**Reaching a target mean nearest-neighbour distance for Au4Br2N3Cl (C2) by adjusting the strain along [100] under uniaxial stress**

Our task concerns Au4Br2N3Cl (C2). We look for the strain along [100] under uniaxial stress at which its mean nearest-neighbour distance is 2.1762 Å, within 0.0005 Å. The calculations use PBE and run in CP2K. Only the following settings can be chosen for a run: -3, -1.5, 0, +1.5 and +3 %.

Our starting point is 0 %. There the calculation gives 2.1741 Å. The current value is too low. Here the physics helps, since stretching a crystal usually moves its atoms apart. The next setting is therefore +1.5 %. It gives 2.1763 Å. The result is close enough to the target of 2.1762 Å. We can stop the search now.